# Finding the wanted Debye temperature among crystals of space group P-4m2

Among 8 crystals of space group P-4m2, I look for one with a Debye temperature of 402 K, within 20 K, calculating one candidate at a time with r2SCAN+D3(BJ) in VASP 6.6.1.

Here is the volume per atom for each candidate, as known from earlier calculations.

<table>
<tr><th>candidate</th><th>volume per atom (Å³)</th></tr>
<tr><td>In2AsP</td><td>26.7</td></tr>
<tr><td>InBN2</td><td>9.9</td></tr>
<tr><td>B2SbAs</td><td>15.7</td></tr>
<tr><td>HgCdSe2</td><td>28.8</td></tr>
<tr><td>Mg2SeS</td><td>23.9</td></tr>
<tr><td>Al2SbAs</td><td>25.7</td></tr>
<tr><td>CdSnAs2</td><td>27.9</td></tr>
<tr><td>CdHgS2</td><td>25.4</td></tr>
</table>

Among crystals of space group P-4m2, a larger volume per atom mostly goes with a lower Debye temperature, according to earlier results. That guides which candidate I try.

1. For CdSnAs2, the first candidate, the Debye temperature comes out at 230 K.
2. The result falls short, so a crystal with a smaller volume per atom comes next. For Mg2SeS (23.9 Å³) I get 306 K.
3. That is too low, so I take a crystal with a smaller volume per atom next: B2SbAs, whose volume per atom is 15.7 Å³. It gives 571 K.

I have no untried candidate left in the range that matters. The data and the search rule put the volume per atom of the wanted crystal between 15.7 Å³ and 23.9 Å³, yet every remaining crystal lies outside that window. Mg2SeS comes closest with 306 K.